This search targets a mean nearest-neighbour distance of 3.0655 Å, within 0.0006 Å, for PbSe (rock salt), varying the strain along [001] under uniaxial stress. All runs use WC in SIESTA 5.4.2. Runs can be performed at 0, +1.5, +3 and +4.5 %, and at no other setting.

The first run, at +3 %, gives 3.0619 Å. This is below the target, and a single run does not show which way to go, so a second run is made at 0 %. It gives 3.0697 Å.

The linear estimate from the last two runs is about +1.6 %. The run is made at +1.5 %, the nearest available setting, and gives 3.0658 Å. The result agrees with the target of 3.0655 Å within the tolerance, so no further runs were made.